The target is a density of 3.878 g/cm³ (within 0.010 g/cm³) for AlB3As2N6 (P3m1). Calculations with r2SCAN+D3(BJ) in VASP 6.6.1 locate the required pressure. Runs are available at 0, 1, 2 and 4 GPa and at no intermediate values.

We start at 0 GPa and obtain 3.798 g/cm³.
Because pressure raises the density, a result that is too low points to 1 GPa as the next setting. This run gives 3.883 g/cm³.
This lies within the tolerance of the target, so the search ends after two runs.